Identifying, among crystals of four elements, a crystal of given band gap

Among 13 crystals of four elements, one with a band gap of 2.43 eV to within 0.10 eV is sought. Candidates are calculated one after another, using RPBE in GPAW. The calculations used structures previously relaxed with PBE. Known values of the mean atomic mass are available for all candidates and are given in the following table.

<table>
<tr><th>candidate</th><th>structure</th><th>mean atomic mass (u)</th></tr>
<tr><td>Y3Al3Ga2N8</td><td>P3m1</td><td>37</td></tr>
<tr><td>ZnHgSeS</td><td>R3m</td><td>94</td></tr>
<tr><td>Li8WSnO8</td><td>P-1</td><td>27</td></tr>
<tr><td>Hf2SiSnO8</td><td>P2</td><td>53</td></tr>
<tr><td>ZrHfPb2O6</td><td>P4/mmm</td><td>78</td></tr>
<tr><td>Al2GaBN4</td><td>Pm</td><td>24</td></tr>
<tr><td>SrAl2SnO6</td><td>R32</td><td>36</td></tr>
<tr><td>ZrTi2Pb3O9</td><td>Pmm2</td><td>64</td></tr>
<tr><td>Ag4Te6CO</td><td>P-62m</td><td>102</td></tr>
<tr><td>HfNiSi2Ge2</td><td>F222</td><td>73</td></tr>
<tr><td>Si2GeSnO8</td><td>P3</td><td>31</td></tr>
<tr><td>CaTi2PbO6</td><td>I-42m</td><td>44</td></tr>
<tr><td>Mg6BiSbAs2</td><td>Fmm2</td><td>63</td></tr>
</table>

Earlier results for crystals of four elements show that those with a higher mean atomic mass mostly have a smaller band gap. This guides the choice of candidates.

The first calculation, for Mg6BiSbAs2, gives 0.17 eV. With the value too low, the next choice is Al2GaBN4, whose mean atomic mass of 24 u is lower. The calculation gives 3.22 eV. A linear estimate from the last two results puts the target near a mean atomic mass of 34 u. The nearest remaining candidate is SrAl2SnO6 (36 u), which yields 0.74 eV. A straight line through the last two results places the target at a mean atomic mass of about 28 u. Of the remaining candidates, Li8WSnO8 comes closest, at 27 u, and gives 2.37 eV. This meets the target within the tolerance, and the crystal sought is thus identified.